Looking through crystals that contain rhenium for a given band gap

Which of 15 crystals that contain rhenium has a band gap of 3.4 eV, within 0.2 eV? To find out, the band gap is calculated with HSE06@PBE in GPAW for one candidate at a time. These calculations start from structures relaxed with PBE, not with the method used for the properties themselves.

The mean atomic mass of each candidate is already known and is listed in the table below.

```
candidate   structure  mean atomic mass (u)
BaReH9       P6_3/mmc                 30.24
NaReO4         I4_1/a                 45.53
BaSrLiReO6      F-43m                 51.41
Li2IrReO6         R-3                 48.83
AgReS4       I4_1/amd                 70.39
SrReH9       P6_3/mmc                 25.72
CaReH9       P6_3/mmc                 21.40
ReTeS           F-43m                115.29
K2ReCl6         Fm-3m                 53.01
AgReO4         I4_1/a                 59.68
BaCaRe2H18      P-3m1                 25.82
K2ReBr6         Fm-3m                 82.65
K2ReBr3Cl3        R3m                 67.83
RbReO4         I4_1/a                 55.95
NaReS4       I4_1/amd                 56.24
```

Earlier results for crystals that contain rhenium show that those with a higher mean atomic mass mostly have a smaller band gap. We use this to guide the choice among the candidates. The first candidate is K2ReBr6. Its band gap is 2.6 eV. The result lies below the target, and we therefore turn to a crystal with a lower mean atomic mass: AgReS4, whose mean atomic mass is 70.39 u. It gives 2.0 eV. With AgReS4 the value moves away from the target, which shows that the mean atomic mass is not the only factor. We carry on with the search. We are below the target, so a crystal with a lower mean atomic mass comes next. For BaSrLiReO6, with 51.41 u, the value is 3.4 eV. The result agrees with the target within the tolerance, so the search ends with this crystal.